Calculations (PBE, CP2K 2026.2) are used to find at which share of S replaced by Te the mean nearest-neighbour distance of W2MoSe3S3 (single layer) equals 2.5745 Å, to within 0.0100 Å. The available settings are limited to 0, 33.3, 66.7 and 100 %.

The first run is made at 66.7 %. Result: 2.5451 Å.

The value is below the target. A second run at 100 % is made to find the direction and gives 2.6174 Å. Neither 66.7 % nor 100 % gives a result within the tolerance, although the target of 2.5745 Å lies between their results and no setting exists between the two. Closest result: 2.5451 Å, for 66.7 %. The target would be reached at about 80 % on a straight line between the two results.